The question is which of 15 crystals of space group P3m1 has an elastic constant C13 of 37 GPa, within 6 GPa. I calculated candidates one at a time using PET-OMat-S in UPET.

For each candidate, the mean nearest-neighbour distance from earlier calculations is as follows.

\begin{tabular}{lr}
\hline
candidate & mean nearest-neighbour distance (Å) \\
\hline
KNaNbSe2 & 2.84 \\
AlGa2SbAs2 & 2.52 \\
HfTiTa2Nb2C6 & 2.23 \\
AlCoCu & 2.49 \\
TaVCN & 2.14 \\
NiPdRuSi6 & 2.40 \\
HfNb2CN2 & 2.24 \\
Al4Sb3As & 2.61 \\
Al3Sb2P & 2.55 \\
Be3HgSeS3 & 2.19 \\
Mg3HgTe2S2 & 2.60 \\
Hf3Al2W3C4 & 2.29 \\
Al4CoCu3 & 2.57 \\
AlInBN3 & 1.77 \\
CdHgS2 & 2.58 \\
\hline
\end{tabular}

In earlier results for crystals of space group P3m1, the elastic constant C13 is mostly lower when the mean nearest-neighbour distance is larger. This trend guides the choice.

I began with HfTiTa2Nb2C6 and got 172 GPa. That is too high, so next is a crystal with a larger mean nearest-neighbour distance: KNaNbSe2, with 2.84 Å. It gives 12 GPa. Below the target, so I went to a smaller mean nearest-neighbour distance. Al4Sb3As (2.61 Å) gives 24 GPa. A straight line through the last two results puts the target at a mean nearest-neighbour distance of about 2.36 Å. The nearest candidate left is NiPdRuSi6 (2.40 Å), and it gives 132 GPa. From a linear estimate over the last two runs, the mean nearest-neighbour distance should be about 2.58 Å. The closest remaining candidate is CdHgS2 at 2.58 Å, which gives 35 GPa. CdHgS2, at 35 GPa, meets the target.